## Selecting from films with (010) faces by ionisation energy

Among 11 films with (010) faces, one with an ionisation energy of 2.765 eV (tolerance 0.100 eV) is sought. Each candidate is calculated separately, PBEsol in Quantum ESPRESSO.

The candidates and their band gaps, as found in earlier calculations, are as follows.

```
candidate        crystal structure    film  band gap (eV)
Sc3In2N5(010)                 Immm   6.9 Å          0.845
LaYO3(010)                    C2/m   7.6 Å          2.805
Ga2AsN(010)                     Cm  16.0 Å          1.018
La2FeS2O2(010)                C2/m   7.8 Å          0.149
Sc3InN4(010)                  C2/m   6.4 Å          1.027
Ga5SbAs2P2(010)                 Cm   4.0 Å          1.531
Sr2ZrHfN4(010)                C2/m   6.7 Å          0.986
AlGa2InS6(010)                  Cm   5.5 Å          1.609
Sr2ZnWO6(010)               P2_1/c   5.6 Å          3.104
Cd3Te2Se(010)                 Imm2  20.2 Å          0.861
Zn2SiO4(010)                  Pbam   9.4 Å          2.058
```

Earlier results for films with (010) faces show that those with a larger band gap mostly have a higher ionisation energy. This guides the choice of the next candidate.

The search starts at Ga2AsN(010), which gives an ionisation energy of 5.160 eV.

Too high, so a crystal with a smaller band gap is next: Sc3In2N5(010) (band gap 0.845 eV). It gives 4.085 eV.

The result is too high. Moving to a smaller band gap, La2FeS2O2(010) at 0.149 eV gives 2.804 eV.

That is within the tolerance around the target of 2.765 eV, so this crystal is the answer. The search took three runs.